Choosing the biaxial strain in the (0001) plane at which LiAlO2 (R-3m) attains a required strain normal to the plane

For LiAlO2 (R-3m), which biaxial strain in the (0001) plane gives a strain normal to the plane of 1.367 %, within 0.100 %? We answer this with calculations in LAMMPS, using rigid-ion Morse. A run may be requested at -2.4, -1.2, +1.2 and +2.4 %, but not at any other setting.

The first run, at +2.4 %, gives -1.439 %. The current value is too low. It is known that a crystal that is stretched in a plane usually gets thinner across it, so the appropriate next step is +1.2 %, for which the value is -0.708 %. From the last two runs, a linear estimate places the target near -2.2 %. The run at -2.4 %, the nearest available, yields 1.419 %. This is within the tolerance of the target, and the search is complete.